To find which of 8 crystals of space group P-3m1 reaches a band gap of 1.218 eV within 0.050 eV, candidates are calculated in turn with MS1 in VASP.

The table below gives the formation energy of each candidate, taken from earlier calculations.

```
candidate  formation energy (eV/atom)
Y2O3                            -3.70
ZrTaC2                          -0.71
ZrNbC2                          -0.71
SrAg2Se2                        -0.89
Bi2O3                           -1.07
Mg2TaO3                         -2.32
SrAg2Te2                        -0.78
SrAg2S2                         -0.91
```

In earlier results for crystals of space group P-3m1, candidates with a higher formation energy have mostly had a smaller band gap. This is used here to narrow the choice.

1. The first candidate is Y2O3, and its band gap comes out as 4.681 eV.
2. As the result exceeds the target, we turn to a crystal with a higher formation energy, namely Bi2O3 (-1.07 eV/atom), which yields 1.196 eV.

This crystal meets the requirement, and the search is complete after two runs.